**Setting the density of GaIn2Te3 (C2/m) by share of In replaced by Al**

This memo records a search for the share of In replaced by Al at which GaIn2Te3 (C2/m) has a density of 6.16 g/cm³, within 0.05 g/cm³, using r2SCAN in VASP. Runs are available only at the following settings: 0, 25, 50, 75 and 100 %.

Starting at 0 %, the calculation gives 6.57 g/cm³.

The extreme setting used first gave a value above the target, so the search continues on one side only, with 25 %. The result is 6.31 g/cm³.

Drawing a straight line through the last two points puts the target near 39 %. The run at 50 %, the closest available setting, gives 6.04 g/cm³.

The results for the adjacent settings 25 % and 50 % enclose 6.16 g/cm³, yet each lies outside the tolerance. The closest result belongs to 50 % and amounts to 6.04 g/cm³. Joining the two results by a straight line gives an estimate of about 39 % for the target.

The runs are summarized below in the sequence in which they were carried out.

| share replaced (%) | density (g/cm³) |
|---|---|
| 0 | 6.57 |
| 25 | 6.31 |
| 50 | 6.04 |